I want to know at which biaxial strain in the (100) plane the in-plane stress of MgZnO2 (P-4m2) comes to 3.5 GPa, within 0.3 GPa. To find out, I run PBEsol calculations in VASP. For this question, I am limited to -1.6, -0.8, +0.8 and +1.6 %.

My first run is at +0.8 %. The result is 1.7 GPa. My result is too low at this point. Since more stretching needs more tensile stress, the next setting should be +1.6 %. It gives 3.5 GPa. This result lies within the tolerance of the target value, so no further run is needed.